**Selecting among crystals of space group P3m1 that contain nitrogen by elastic constant C33**

The task is to find, among 10 crystals of space group P3m1 that contain nitrogen, a crystal with an elastic constant C33 of 153.99 GPa. The tolerance is 20.00 GPa. The calculations use r2SCAN in VASP 6.6.1, one candidate at a time.

The formation energy of every candidate is known from earlier calculations. It is shown below.

```
candidate	formation energy (eV/atom)
Ga3P2N	-0.333
In3P2N	-0.124
AlIn3Sb3N	0.054
AlIn3As3N	-0.220
GaInN2	-0.321
YScInN3	-1.363
B3P2N	-0.319
ScAlGaN3	-1.238
YGaN2	-1.030
Al3P2N	-0.733
```

For crystals of space group P3m1 that contain nitrogen, earlier results link formation energy and elastic constant C33. When the formation energy is higher, the elastic constant C33 is mostly lower. This guides the search.

The first candidate is B3P2N. Its elastic constant C33 comes out at 545.66 GPa. The result is too high. The search moves to a higher formation energy. The next candidate is AlIn3Sb3N, at 0.054 eV/atom. It yields 109.15 GPa. A linear estimate suggests a formation energy of about 0.016 eV/atom. No remaining candidate is closer to this than In3P2N, at −0.124 eV/atom. The calculation gives 159.20 GPa. This crystal meets the target within the tolerance. No further candidates are needed.